**The number of layers at which LuYCl6 (C2) reaches a chosen band gap**

Problem: find the number of layers for which the band gap of LuYCl6 (C2) is 5.64 eV, within 0.02 eV. Method: calculations with r2SCAN+D3(BJ)-ATM, carried out in the unnamed code. Calculations can only be carried out at the following settings: 1, 2, 3 and 4 layers.

At 3 layers, the first calculation gives 5.33 eV.

This is too low, and a single run does not show which way to go, so a second run is made at 1 layer. It gives 5.64 eV.

That result is close enough to 5.64 eV, and the search stops after two runs.